Crystals of space group Cm with a specified minimum direct gap

Problem: which of 9 crystals of space group Cm has a minimum direct gap of 2.313 eV within 0.200 eV? The minimum direct gap is calculated one candidate at a time with mBJ in VASP. The geometries were taken from a prior relaxation with PBEsol. The following table gives the known mean atomic mass of all candidates.

```
candidate   mean atomic mass (u)
Si3Ge5                        56
Ge2BiSbS5                     71
Sc2GaIn3N6                    49
ScGa5N6                       40
ZrHfO4                        56
SiGeSnN4                      39
Si5Ge2                        41
Sc2GaInO6                     37
AlGa2InSb4                    96
```

The choice is guided by earlier results for crystals of space group Cm, in which a higher mean atomic mass was mostly accompanied by a smaller minimum direct gap. Run 1: Si3Ge5, 1.254 eV. Since the value lies below the target, Sc2GaIn3N6 is chosen for its lower mean atomic mass of 49 u. It yields 2.478 eV. This crystal is the one sought, and the search ends after two runs.